Finding the biaxial strain in the (001) plane that gives TiCoAuMo (P4mm) the wanted density of states near the Fermi level

For TiCoAuMo (P4mm), we look for the biaxial strain in the (001) plane at which the density of states near the Fermi level comes to 1.02 states/eV per atom, allowing 0.01 states/eV per atom either way. We use PBE in CP2K for each calculation. Only the settings -1.6, 0, +0.8 and +1.6 % can be used for the runs, so we have to pick from this list.

For a start, we try +1.6 %, which gives 1.06 states/eV per atom. Here is what we know so far: the first run used the end of the range, and its value is too high. The remaining settings all lie on one side of it. Trying 0 % next, we get 1.02 states/eV per atom. Good, that lies within the tolerance of the target value. The search ends here.